**On the thickness of a film with (100) faces at which GaSb (I-4m2) attains a set work function**

At which thickness of a film with (100) faces does the work function of GaSb (I-4m2) come to 4.553 eV, within 0.020 eV? Calculations with PBEsol, run in VASP 6.6.1, are used to answer this. Runs are restricted to the settings 8.2, 10.9, 13.6 and 16.4 Å.

The search begins at 16.4 Å, which gives 4.210 eV. An extreme setting was used first and produced a result below the target. Only one side of the range is left to search. 10.9 Å gave 4.401 eV. Not far enough yet. Continuing in the same direction, the run at 8.2 Å gives 4.562 eV. The target of 4.553 eV is met within the tolerance. The search is complete after three runs.